## Screening sheets that contain bromine for a wanted value of electron affinity

The task is to pick from 9 sheets that contain bromine one whose electron affinity is 5.38 eV, to within 0.09 eV. I run LDA calculations in VASP for one candidate after another. I start from the band gaps found in earlier calculations, listed here for each candidate.

| candidate | band gap (eV) |
|---|---|
| BiSBr | 1.55 |
| HgBr2 | 2.08 |
| Mg4IBr7 | 4.30 |
| TiPbBr6 | 1.40 |
| CrSBr | 0.34 |
| GaSBr | 1.32 |
| Cd2Br3Cl | 3.31 |
| CdBr2 | 3.26 |
| Mg4I5Br3 | 3.58 |

I choose using a trend from earlier results for sheets that contain bromine: where the band gap is larger, the electron affinity is mostly smaller.

For Cd2Br3Cl, my first candidate, I obtain 4.00 eV.

The value is too low, so the next candidate is BiSBr, with a smaller band gap of 1.55 eV. It yields 5.22 eV.

A straight line through the last two results puts the target at a band gap of about 1.32 eV. Of the crystals left, GaSBr comes nearest (1.32 eV), and it gives 5.05 eV.

With GaSBr I went further from the target, contrary to the rule of thumb. The band gap alone does not decide the matter, and I go on. Since that falls short, I pick CrSBr, with the smaller band gap of 0.34 eV. Its result is 5.30 eV.

That matches the target of 5.38 eV within the tolerance, so I stop here.